It is to be determined at which biaxial strain in the (001) plane a mean nearest-neighbour distance of 2.490 Å ± 0.001 Å is obtained for InCuSe2 (I-42d). PET-OMat-S calculations are run in UPET for this. Only the settings -1, 0, +1 and +2 % can be used for the runs.

A first run at 0 % gives 2.496 Å. It is known that stretching a crystal usually moves its atoms apart. With the current value too high, the search was therefore moved to -1 %, which gave 2.490 Å. The search ends at -1 %, where 2.490 Å is obtained, after two runs.